Finding the biaxial strain in the (0001) plane at which TaS2 (R3m) reaches a target density of states near the Fermi level

Question: at which biaxial strain in the (0001) plane does the density of states near the Fermi level of TaS2 (R3m) reach 0.803 states/eV per atom, within 0.005 states/eV per atom? Calculations with rev-vdW-DF2 in CP2K 2026.2 answer it. Runs are possible only at -2, -1, 0, +1 and +2 %.

We start at 0 % and get 0.771 states/eV per atom. The value is too low. To learn which way it moves, we run at -1 % as well and obtain 0.750 states/eV per atom.

The change goes the wrong way. On the other side, at +1 %, the value is 0.800 states/eV per atom. This lies within the tolerance, so the search ends after three runs.